The strain normal to the plane of SiGe2Sn (C2/m) depends on the biaxial strain in the (001) plane. Which biaxial strain in the (001) plane gives -1.3 %, within 0.1 %? PET-OMat-S calculations in UPET are used to find out. Runs are available only at -2, -1, +1 and +2 %.

Run 1 at +1 % gives -0.7 %.

Current value: too high. It is known that a crystal that is stretched in a plane usually gets thinner across it. That points to +2 %, which gives -1.3 %. The run at +2 % gives -1.3 %, which meets the target. Total: two runs.